Screening crystals that contain germanium for a chosen value of band gap

Using PBE in FLEUR, we calculate the band gap of 8 crystals that contain germanium one at a time until one reaches 0.46 eV, within 0.10 eV. Before these calculations, the structures were relaxed with PBEsol, which is not the method used for the values themselves.

The mean atomic mass is already known for every candidate and is listed below:

```
candidate	structure	mean atomic mass (u)
Pd4SiGe3	Pm	83.96
SiGePb2O8	Cmm2	53.59
FeCo2Ge	Heusler	61.59
Si7Ge	Pm	33.65
MgGeO3	R-3	28.99
CsRbGe2Cl6	P4/mmm	57.63
ZrSiGe	F222	63.98
Si3Ge3N8	C2	29.59
```

Among crystals that contain germanium, a higher mean atomic mass has mostly gone together with a smaller band gap in earlier results. This trend, which we apply only within crystals that contain germanium, guides our choice.

1. For the first candidate, SiGePb2O8, the calculation gives 0.00 eV.
2. The value is too low. A lower mean atomic mass should help, so we take Si7Ge, whose mean atomic mass is 33.65 u, and obtain 0.32 eV.
3. Since the result is below the target, we turn to a crystal with a lower mean atomic mass, namely Si3Ge3N8 (29.59 u). It gives 2.99 eV.

After three runs, the search stops without finding the crystal it was meant to find. The rule behind the search and the values obtained so far place the wanted mean atomic mass between 29.59 u and 33.65 u, but no remaining candidate has a mean atomic mass in that range. Of the crystals computed, Si7Ge came closest, with 0.32 eV.